Screening crystals of space group Pm-3m that contain sulfur for a target shear modulus

Which of 10 crystals of space group Pm-3m that contain sulfur reaches a shear modulus of 21 GPa, within 1 GPa? Candidates are calculated one after another with PET-OMat-S in UPET 0.3.1.

Earlier calculations give the volume per atom for each candidate:

```
candidate,volume per atom (Å³)
K8SeS3,35.7
S,17.2
Sc4Se3S,19.9
La3LuS4,24.1
Pb4TeS3,29.4
Li8Te3S,21.0
HgPb3S4,25.9
Pb4Te3S,33.6
ZnIn3Se3S,23.6
Ge4SeS3,20.9
```

Earlier results for crystals of space group Pm-3m that contain sulfur show that those with a larger volume per atom mostly have a lower shear modulus. This guides the choice of the next candidate.

Starting with Pb4TeS3, the calculated shear modulus is 24 GPa. The result is above target. Next is Pb4Te3S, with a larger volume per atom of 33.6 Å³, giving 21 GPa. This is close enough to 21 GPa. The crystal sought has been found after two runs.